At which thickness of a film with (11-20) faces does the ionisation energy of Ga4As3P (R3m) reach 5.00 eV, within 0.02 eV? This is answered here by calculations with PBE in VASP. For reference, the available settings are 4, 6, 8 and 10.1 Å, and no others.

We begin at 8 Å, which gives 5.05 eV. Since the result is too high and the direction is not yet known, the next run is at 10.1 Å. It yields 5.00 eV. The value is now close enough to 5.00 eV, and the search ends after two runs.